This study addressed the pressure required for a lattice parameter a of 6.7017 Å in Ti5Si3Ge2 (P2/m), within 0.0040 Å. The lattice parameter a was calculated with r2SCAN using VASP. Only the settings 0, 1.5, 3 and 4.5 GPa were available for the calculations.

The search began at 0 GPa, which gave 6.7568 Å. The result was too high, so the next setting was taken on the side indicated by the relation that pressure usually shortens the lattice parameters. 3 GPa was then calculated, giving 6.7107 Å.

Continuing in the same direction beyond the last setting, a run at 4.5 GPa gave 6.6891 Å. Between 3 GPa and 4.5 GPa, two adjacent settings, the result crossed the target of 6.7017 Å without either value falling within the tolerance. The nearest result, 6.7107 Å, was obtained with 3 GPa. By linear interpolation, the target corresponded to about 3.6 GPa.